## Films that contain aluminium: a search by electron affinity

Which of 14 films that contain aluminium has an electron affinity of 4.9 eV, within 0.1 eV? The electron affinity is calculated for one candidate at a time, with LDA in VASP. The structures come from an earlier relaxation with PBE.

Earlier calculations give the band gap of each candidate. The table lists them.

| candidate | crystal structure | film | band gap (eV) |
|---|---|---|---|
| InAlN2(010) | Pmc2_1 | 17.4 Å | 0.88 |
| Al2InP3(11-20) | P3m1 | 8.0 Å | 1.37 |
| Sc2AlN3(001) | Immm | 18.5 Å | 0.58 |
| Al2CS(11-20) | P3m1 | 5.2 Å | 0.76 |
| KAlMo2O8(10-10) | P-3m1 | 9.7 Å | 0.59 |
| YScAlN3(100) | C2/m | 14.4 Å | 0.92 |
| CsAlBr4(001) | Pnma | 10.3 Å | 4.05 |
| Al3GaInAs5(11-20) | R3m | 6.2 Å | 0.35 |
| AlIn2As3(100) | I-4m2 | 6.4 Å | 0.33 |
| Al3Ga2SbAs4(11-20) | R3m | 8.3 Å | 0.92 |
| AlGa4P5(100) | I-4m2 | 7.8 Å | 1.19 |
| AlN(110) | zinc blende | 6.2 Å | 2.42 |
| AlBAs2(110) | C2/m | 3.5 Å | 0.22 |
| GaAlN2(11-20) | P3m1 | 9.5 Å | 2.17 |

For films that contain aluminium, those with a larger band gap mostly have a smaller electron affinity. This guides the choice.

1. Start with GaAlN2(11-20). The result is 3.9 eV.
2. The result is below the target. We pick a crystal with a smaller band gap. This is Al3Ga2SbAs4(11-20), at 0.92 eV. It gives 4.3 eV.
3. This is too low, so we need a smaller band gap. AlBAs2(110) has 0.22 eV. Its result is 4.8 eV.

This crystal fits. The search stops here.